Which of 13 films with (001) faces has a band gap of 2.1 eV, within 0.2 eV? The band gap is calculated with PBEsol in VASP 6.6.1, one candidate at a time.

For each candidate, the mean nearest-neighbour distance from earlier calculations is as follows:

| candidate | crystal structure | film | mean nearest-neighbour distance (Å) |
|---|---|---|---|
| BaCeO3(001) | Pnma | 6.2 Å | 2.2290 |
| Nb2Sn3O10(001) | – | 8 Å, Nb at the surface | 1.9616 |
| LiF(001) | rock salt | 16.0 Å | 1.9935 |
| ZrNF(001) | P2_1/c | 7.9 Å | 2.0494 |
| SiO2(001) | P4_12_12 | 10.6 Å | 1.5963 |
| HfO2(001) | rutile | 6.4 Å | 1.9391 |
| NbWMo2(001) | – | 10 Å, Nb at the surface | 2.6444 |
| ScTaO4(001) | P2_1 | 10.3 Å | 1.9885 |
| Ti(001) | fcc | 10.1 Å | 2.7673 |
| BaLaYHfO6(001) | – | 9 Å, Y at the surface | 2.1571 |
| In2Sn(001) | – | 7 Å, In at the surface | 3.2431 |
| Pd(001) | – | 10 Å, Pd at the surface | 2.7201 |
| TiO2(001) | Pbcn | 7.3 Å | 1.8492 |

Among films with (001) faces, earlier results link a larger mean nearest-neighbour distance to a smaller band gap in most cases. The search uses this.

The search starts with SiO2(001), which gives 3.7 eV. A larger mean nearest-neighbour distance should lower the result, so HfO2(001) (1.9391 Å) follows and gives 4.2 eV. Contrary to the rule, the result for HfO2(001) is further from the target. Other factors besides the mean nearest-neighbour distance play a part, and the search proceeds. Since the result lies above the target, BaCeO3(001) comes next, with a larger mean nearest-neighbour distance of 2.2290 Å. Its value is 2.1 eV. With this result, the crystal sought is found after three runs.